This search looks for the biaxial strain in the (110) plane that brings the density of FeNi9Pt2 (P4/mmm) to 11.118 g/cm³, to within 0.020 g/cm³, using CHGNet 0.3.0 calculations in the chgnet package. Runs are available only at the following settings: 0, +1, +2 and +3 %.

The search starts at 0 %, where the result is 11.488 g/cm³. It is known that stretching a crystal usually lowers its density. As the value so far is too high, +1 % is the appropriate next setting. It yields 11.380 g/cm³.

Drawing a straight line through the last two results puts the target near +3.4 %. The next run uses +3 % and gives 11.127 g/cm³. The result matches the target 11.118 g/cm³ within the tolerance, so no further runs are needed.